Using r2SCAN in VASP, I searched for the biaxial strain in the (11-20) plane at which GaN (wurtzite) has a minimum direct gap of 2.316 eV, within 0.030 eV. My runs can be set up at 0, +1.2, +2.4 and +3.6 % and nowhere else.

The first run, at +1.2 %, gives 2.097 eV. That is too low, and one run does not show which way to go, so I made a second run at 0 %. It gives 2.310 eV. With this result the search is finished, after two runs in total.